### Which of the crystals of four elements meets a band gap target

Question: which of 10 crystals of four elements has a band gap of 1.584 eV, within 0.100 eV? The band gap is calculated for one candidate at a time with PBEsol in VASP.

Formation energy of each candidate, from earlier calculations:

| candidate | structure | formation energy (eV/atom) |
|---|---|---|
| LaGdAs2O8 | I-4m2 | -2.44 |
| Lu3YZr4Hf8 | P-6m2 | 0.05 |
| Ga4SbAs2P | R3m | -0.25 |
| GaInC3N6 | R3c | -0.03 |
| Lu2NbVO8 | C2 | -3.14 |
| CsInMo2O8 | P-3m1 | -2.05 |
| W2TeS6O3 | Cmmm | -0.46 |
| TaInSi2O8 | I-4m2 | -2.61 |
| ZrTaVSi6 | P2 | -0.57 |
| Mg2GaCuS4 | I-42m | -0.99 |

For crystals of four elements, formation energy and band gap have mostly moved in opposite directions in earlier results: a higher formation energy, a smaller band gap. Candidates are picked accordingly.

1. Starting with Ga4SbAs2P, the band gap comes out as 0.000 eV.
2. A lower formation energy should raise the result. Candidate CsInMo2O8 (-2.05 eV/atom) gives 4.162 eV.
3. A straight line through the last two results puts the target at a formation energy of about -0.94 eV/atom. Nearest among those left: Mg2GaCuS4 (-0.99 eV/atom), giving 1.612 eV.

The target was 1.584 eV, and this crystal meets it. Search stopped after three runs.